Which shear strain between [11-20] and [1-100] gives CdTe (wurtzite) a mean nearest-neighbour distance of 2.8080 Å, within 0.0006 Å? Each run is a bond-order calculation in LAMMPS 22 Jul 2025. Calculations can be done at 0, +1.5, +3 and +4.5 % only.

Initial setting +4.5 % gives 2.7964 Å.

First run at an extreme setting: the value is too low. All remaining settings lie on one side of it. Next is +3 %, with a result of 2.8001 Å.

Drawing a straight line through the last two results gives about −0.2 %. 0 % is the nearest setting and yields 2.8080 Å.

This meets the target within the tolerance, and no further runs are needed.